**The pressure at which Cs2InCuI6 (Fm-3m) reaches a target volume per atom**

To find the pressure giving Cs2InCuI6 (Fm-3m) a volume per atom of 37.7 Å³ (tolerance 0.3 Å³), a series of PBE calculations was carried out in the unnamed code. Calculations are available only at 0, 1, 2 and 4 GPa.

Starting at 0 GPa, the result is 40.9 Å³. At this stage the result is too high. It is known that pressure lowers the volume per atom, so the search moved to 2 GPa, which gave 37.7 Å³. The result is within the tolerance, and no further runs are needed.